Among 12 crystals that contain nitrogen, we seek one with a band gap of 0.71 eV within 0.10 eV. The band gap is calculated for one candidate at a time with rev-vdW-DF2 in CP2K. Prior to these calculations, all structures had been relaxed using PBE. The mean atomic mass of each candidate, already known, is listed below.

\begin{tabular}{lrr}
\hline
candidate & structure & mean atomic mass (u) \\
\hline
ZrN & NiAs type & 53 \\
ScTaN2F2 & P-4m2 & 49 \\
TaNb2CN2 & Immm & 68 \\
ScAlInN3 & P-3m1 & 38 \\
Sc2AlN3 & I4/mmm & 26 \\
Ga4BiN3 & P-4m2 & 66 \\
ZrSi5N8 & Pm & 25 \\
Zr3Ti2N5 & C2/m & 44 \\
ZnSnN2 & Pna2\_1 & 53 \\
Al3GaIn2P2N4 & P1 & 42 \\
Ti2BrN & Pmm2 & 47 \\
TaInN2F2 & P-4m2 & 60 \\
\hline
\end{tabular}

The choice of the next candidate is informed by earlier results for crystals that contain nitrogen, in which the band gap tends to be smaller where the mean atomic mass is higher.

The first candidate is Al3GaIn2P2N4, with a calculated band gap of 1.34 eV.

The value lies above the target. The next candidate, ZrN, has a higher mean atomic mass of 53 u and gives 0.00 eV.

From a straight line through the last two results, a mean atomic mass of about 47 u is expected to meet the target. The remaining candidate nearest to this is Ti2BrN, at 47 u, giving 0.00 eV.

This result is too low, so a crystal with a lower mean atomic mass is chosen next: Zr3Ti2N5, with a mean atomic mass of 44 u. It gives 0.00 eV.

The search thus closes without a result. Within the framework of the guiding rule, the results indicate that the wanted crystal should have a mean atomic mass from 42 u to 44 u, a range that contains none of the untried candidates. The closest result, obtained for Al3GaIn2P2N4, was 1.34 eV.